Which biaxial strain in the (010) plane gives ZrTiSi4 (C2/m) a volume per atom of 15.43 Å³, within 0.02 Å³? We find out by calculation with PET-MAD-S 1.6 in UPET. Only the settings -1, -0.5, 0, +0.5 and +1 % are open to us.

The search starts at 0 %, which gives 15.49 Å³.

At this point the value is too high. A known fact helps here: stretching a crystal usually gives it more volume. It points the search toward -1 %. The value for -1 % is 15.30 Å³.

Draw a straight line through the last two results. It meets the target near -0.32 %. We run the nearest setting, -0.5 %, and get 15.39 Å³.

No available setting meets the target of 15.43 Å³. The neighbours -0.5 % and 0 % bracket it. Both results miss by more than the tolerance. The nearer one is -0.5 %, at 15.39 Å³. Between the two, a straight line crosses the target near -0.30 %.